# Locating a prescribed ionisation energy among films that contain mercury

We seek, among 8 films that contain mercury, one whose ionisation energy is 5.995 eV within 0.030 eV, calculating the ionisation energy of one candidate at a time with HSE03 in VASP 6.6.1. Structural relaxation was done separately, with PBEsol.

Values of band gap from earlier calculations are as follows.

```
candidate        crystal structure    film  band gap (eV)
MgHg2SeS2(100)               I-4m2   4.2 Å            2.2
HgS(110)               zinc blende  12.5 Å            1.0
Hg3Te2Se(100)                I-4m2   9.1 Å            1.0
HgTe(10-10)               wurtzite  12.0 Å            0.8
Zn3CdHgSe5(100)               Imm2   6.2 Å            1.9
MgZnHgTe3(100)                Imm2  11.2 Å            1.8
CdHgSeS(11-20)                 R3m   6.4 Å            1.8
ZnHgSe2(11-20)                P3m1   8.3 Å            1.9
```

Earlier results for films that contain mercury show that those with a larger band gap mostly have a higher ionisation energy. This guides the choice among the candidates. Run 1, HgTe(10-10): 5.146 eV. Since the last result is too low, the next candidate has a larger band gap: Zn3CdHgSe5(100), at 1.9 eV, giving 5.743 eV. Too low. Next candidate, larger in band gap: MgHg2SeS2(100) (2.2 eV), with 5.987 eV. This crystal is the one sought, and the search ends.